Problem: which of the 10 crystals of space group R-3m has an effective hole mass of 0.59 mₑ, to within 0.02 mₑ? The effective hole mass is calculated with HSE06 in VASP 6.6.1, one candidate at a time.

The following table lists the band gap for each candidate, taken from earlier calculations.

```
candidate  band gap (eV)
ZnGeN2              2.15
Cs2Pb2O3            2.09
Cs2Sn2O3            1.71
MgHgS2              2.61
Al4C3               2.18
AlAuS2              2.51
ScAuS2              2.22
MgGeN2              1.33
Cs2Ge2O3            1.81
CsIBr2              3.05
```

Among crystals of space group R-3m, a larger band gap has mostly gone with a larger effective hole mass in earlier results, and we use this to choose. We begin with CsIBr2, which gives 1.60 mₑ. Too high, so Cs2Ge2O3 is tried next, with its smaller band gap of 1.81 eV. Result: 0.32 mₑ. A straight line through the last two results puts the target at a band gap of about 2.07 eV. Of those left, Cs2Pb2O3 is nearest (2.09 eV) and gives 0.33 mₑ. Below target, so the next candidate has a larger band gap. This is AlAuS2, at 2.51 eV, giving 0.58 mₑ. The result agrees with the target of 0.59 mₑ within the tolerance, so this is the crystal sought.